Which of 10 crystals that contain vanadium had a density of states near the Fermi level of 0.5 states/eV per atom, within 0.1 states/eV per atom? To find out, we calculated the density of states near the Fermi level of one candidate at a time, using LDA in CP2K 2026.2. We did not relax the structures in this step. They had already been relaxed with r2SCAN. The mean atomic mass of each candidate was known beforehand and is listed below.

\begin{tabular}{lrr}
\hline
candidate & structure & mean atomic mass (u) \\
\hline
V3Ge & P6\_3/mmc & 56.4 \\
Ti2VMoN2 & Imm2 & 45.1 \\
V5Al & Cmmm & 46.9 \\
V3Ge & Pm-3n & 56.4 \\
V3Pb & P6\_3/mmc & 90.0 \\
V3GeN & Cmcm & 47.9 \\
V2In & I4/mmm & 72.2 \\
ZrTiVN3 & P3m1 & 38.7 \\
Ti4VN5 & Immm & 31.2 \\
V3Co & Pm-3n & 52.9 \\
\hline
\end{tabular}

We used a trend seen in earlier results for crystals that contain vanadium: those with a higher mean atomic mass mostly had a higher density of states near the Fermi level. This guided which candidate we picked.

The first candidate was V3Co, and its density of states near the Fermi level came out as 0.8 states/eV per atom.

Since the value was too high, the next candidate needed a lower mean atomic mass. We took ZrTiVN3 (38.7 u), which gave 0.5 states/eV per atom.

This was the crystal we had been looking for, so the search stopped here.